Tuning the uniaxial stress of SiO2 (P6_422) by strain along [11-20] under uniaxial stress

Target: a uniaxial stress of 0.592 GPa for SiO2 (P6_422), within 0.090 GPa. The setting varied is strain along [11-20] under uniaxial stress, and the uniaxial stress is calculated with Tersoff using LAMMPS. Only the following settings can be checked: -1, -0.5, +0.5 and +1 %.

At -0.5 %, the starting point, the result is -0.429 GPa. Current result: too low. It is known that more stretching needs more tensile stress. That points to +0.5 %, which gives 0.429 GPa.

Not far enough yet. At +1 %, one step further, the result is 0.873 GPa. For the neighbouring settings +0.5 % and +1 %, the results sit on either side of 0.592 GPa, but neither lies within tolerance. The search closes here without a match. Nearest is +0.5 % at 0.429 GPa, and linear interpolation suggests about +0.68 %.